This search determines the pressure that brings the density of Na3PS4 (P-42_1c) to 2.492 g/cm³ (tolerance 0.020 g/cm³). Each run is a PBEsol calculation in SIESTA. Runs are available only at 0, 1.5, 3 and 6 GPa.

Run 1 at 0 GPa: 2.268 g/cm³. The result so far is too low. Since pressure raises the density, the next run uses 3 GPa, which gives 2.482 g/cm³. The search is complete after two runs, since this value is within the tolerance.